Calculations with PBE+D3(BJ) in VASP 6.6.1 were used to find the share of S replaced by Te at which In2SeS (R3m) attains a lattice parameter a of 7.2677 Å, within 0.0200 Å. Calculations can be performed only at the following settings: 0, 33.3, 66.7 and 100 %.

At 33.3 %, the first calculation yielded 6.9778 Å.

As the value was too low and the direction of change was not yet known, a second run was made at 100 %. It gave 7.2567 Å. This result is within the tolerance, so the search was concluded.